**Finding the share of O replaced by S that gives Zn3CdO4 (Amm2) a wanted mean nearest-neighbour distance**

For Zn3CdO4 (Amm2), we search for the share of O replaced by S that yields a mean nearest-neighbour distance of 2.0778 Å, allowing a deviation of 0.0200 Å. Each trial is a calculation with SevenNet-l3i5 in SevenNet 0.13.0. The calculations, however, can only be carried out at 0, 25, 50, 75 and 100 %, and at no other settings.

At 75 %, the initial run gives a value of 2.2447 Å.
The value so far lies above the target. Since one run cannot show the direction to go, we try 100 % next and obtain 2.3691 Å.
If the last two results are joined by a straight line, the target falls at about 41 %. The closest setting on offer is 50 %, which gives 2.1162 Å.
The last step went the right way but not far enough, so the next run is at 0 %, further on. It gives 2.0147 Å.
Drawing a straight line through the two latest results, we expect the target near 31 %. We therefore run at 25 %, the closest setting available, and obtain 2.0641 Å.
The result is close enough to the target value of 2.0778 Å to fall within the tolerance, and the search is complete after five runs.